Which of 11 crystals that contain niobium has a formation energy of -0.9105 eV/atom, within 0.0400 eV/atom? The formation energy is calculated for one candidate at a time, with PBEsol in the unnamed code. The following table lists the candidates together with their mean nearest-neighbour distance, taken from earlier calculations.

```
candidate    structure  mean nearest-neighbour distance (Å)
Ta2NbN3          P-62m                               2.0827
TiTaNb2           P4mm                               2.8127
TiNbAl2         I4/mmm                               2.7923
Li2NbVO6          P4/m                               1.9651
TaNbN2          P4/mmm                               2.1854
Ti2TaNbC4       P4/mmm                               2.1747
NbInS4             I-4                               2.3119
Nb2N             P-31m                               2.1459
TiTaNbC3          P3m1                               2.1899
Zr4Nb2SiCN4         Cm                               2.1945
TiNb2CN2        I4/mmm                               2.1209
```

Among crystals that contain niobium, a larger mean nearest-neighbour distance has mostly been found together with a higher formation energy in earlier results, and the selection was guided accordingly. For the first candidate, TaNbN2, a value of -1.1095 eV/atom is found. With the result too low, NbInS4 is taken next, as its mean nearest-neighbour distance of 2.3119 Å is larger. It gives -0.5980 eV/atom. A straight line through the last two results puts the target at a mean nearest-neighbour distance of about 2.2346 Å. Of the remaining candidates, Zr4Nb2SiCN4 comes closest with 2.1945 Å, and it gives -0.9214 eV/atom. The target -0.9105 eV/atom is thereby met, so this crystal was taken as the one looked for.